**Dependence of the volume per atom of GeAs2Te2S2 (Imm2) on pressure**

Calculations with r2SCAN in VASP 6.6.1 are used to identify the pressure that brings the volume per atom of GeAs2Te2S2 (Imm2) to 25.2 Å³, within 0.1 Å³. Only the settings 0, 1, 2, 3 and 4 GPa are accessible to calculation.

The first run, at 2 GPa, gives 24.1 Å³. It is known that pressure lowers the volume per atom. As the value at this stage is too low, the search proceeds to 0 GPa, which gives 25.3 Å³.

This value lies within the tolerance, and the search concludes. The exact target of 25.2 Å³ would, according to interpolation between the runs, be attained at about 0.17 GPa.